We search 11 films with (10-10) faces for one with a surface energy of 1.13 J/m² to within 0.08 J/m², computing each candidate in turn with r2SCAN in VASP.

Below, each candidate is given with its mean nearest-neighbour distance from prior calculations.

| candidate | crystal structure | film | mean nearest-neighbour distance (Å) |
|---|---|---|---|
| TaW6(10-10) | R-3 | 3.4 Å | 2.5288 |
| Al2GaB3N6(10-10) | P31m | 8.6 Å | 1.5942 |
| GaSb(10-10) | wurtzite | 11.2 Å | 2.6246 |
| CdSe(10-10) | wurtzite | 3.7 Å | 2.5825 |
| TiMoN2(10-10) | P-3m1 | 9.8 Å | 2.0809 |
| Mg4PBr5(10-10) | P-62m | 13.6 Å | 2.5401 |
| Cs2ScCoBr6(10-10) | P-3m1 | 19.7 Å | 2.8692 |
| ZnO(10-10) | wurtzite | 8.4 Å | 1.9046 |
| CdTe(10-10) | wurtzite | 4.0 Å | 2.7708 |
| AlP(10-10) | NiAs type | 12.4 Å | 2.4789 |
| Cs2MgCdBr6(10-10) | P-3m1 | 19.7 Å | 2.9118 |

Prior data on films with (10-10) faces link a larger mean nearest-neighbour distance with a lower surface energy in most cases. This relation directs the search.

The first candidate is CdSe(10-10), with a surface energy of 0.29 J/m².

This is too low, so a crystal with a smaller mean nearest-neighbour distance follows: TiMoN2(10-10), with 2.0809 Å. It gives 2.02 J/m².

A straight line through the last two results puts the target at a mean nearest-neighbour distance of about 2.3389 Å. Of the remaining candidates, AlP(10-10) comes nearest (2.4789 Å) and gives 1.18 J/m².

This crystal meets the target of 1.13 J/m² within the tolerance, so the search stops here.